### Setting the volume per atom of NaLaZr2O6 (P4/mmm) through the pressure

The pressure is sought at which the volume per atom of NaLaZr2O6 (P4/mmm) reaches 12.95 Å³, within 0.06 Å³. This is answered by calculations with PBE in the unnamed plane-wave code. Calculations can be carried out at 0, 4, 8, 12 and 16 GPa, and at no other settings.

The search is started at 0 GPa. The result is 14.14 Å³. The present value is too high. The side to search is set by a known relation: pressure lowers the volume per atom. Accordingly 8 GPa is used. It yields 13.50 Å³. A straight line through the last two runs reaches the target at about 14.9 GPa. The nearest available setting is 16 GPa. It gives 12.98 Å³. This is within the tolerance, and the search ends.